Tuning the strain normal to the plane of ScInO3 (R3c) by biaxial strain in the (10-10) plane

We want to find the biaxial strain in the (10-10) plane at which ScInO3 (R3c) has a strain normal to the plane of 0.52 %, to within 0.09 %. The calculations are done with r2SCAN in the unnamed plane-wave code. In this protocol, the allowed settings are fixed to -1, -0.5, +0.5 and +1 %. Intermediate settings cannot be run.

The first run, at +1 %, gives -0.89 %. Known from physics: a crystal that is stretched in a plane usually gets thinner across it. With the current value too low, the search moves to -0.5 % and obtains 0.46 %. This lies within the tolerance around the target of 0.52 %, so the search ends after two runs.